## Worked exercise: searching crystals of three elements for a given Debye temperature

There are 15 candidates, all of them crystals of three elements. We want one with a Debye temperature of 250.1 K, accurate to 10.0 K. The calculations use SevenNet-0, run in SevenNet. We already have the mean atomic mass for each crystal. It is shown in the table.

| candidate | mean atomic mass (u) |
|---|---|
| Mg2Zn3O5 (R3m) | 32.47 |
| MnInNi2 (P4_2/mmc) | 71.79 |
| NbCo2Pt (P4/mmm) | 101.46 |
| CoNiP2 (P-3m1) | 44.89 |
| Mg4Cd3O7 (Imm2) | 39.03 |
| Zn2TeS (P3m1) | 72.60 |
| Nb4Co7Ge6 (Im-3m) | 71.76 |
| CoNiCu (P3m1) | 60.39 |
| Nb6GaPt (Pm-3) | 102.78 |
| Al2CuPt (Cm) | 78.15 |
| ZnHgSe2 (P3m1) | 105.98 |
| CaGeO3 (cubic perovskite) | 32.14 |
| GaIn3As4 (P-43m) | 89.23 |
| NaCaO2 (P4/mmm) | 23.77 |
| TaNb3N4 (P-6m2) | 64.46 |

For crystals of three elements, earlier results link the mean atomic mass to the Debye temperature. A higher mean atomic mass mostly comes with a lower Debye temperature. The search follows this trend. The first candidate is Nb4Co7Ge6. Its Debye temperature comes out as 368.6 K. This is too high. So we choose a crystal with a higher mean atomic mass: GaIn3As4, with 89.23 u. It gives 213.7 K. We draw a straight line through the last two results. It reaches the target near a mean atomic mass of 85.12 u. The closest candidate left is Al2CuPt (78.15 u), which gives 242.9 K. This is within the tolerance. So this crystal is the one we were looking for.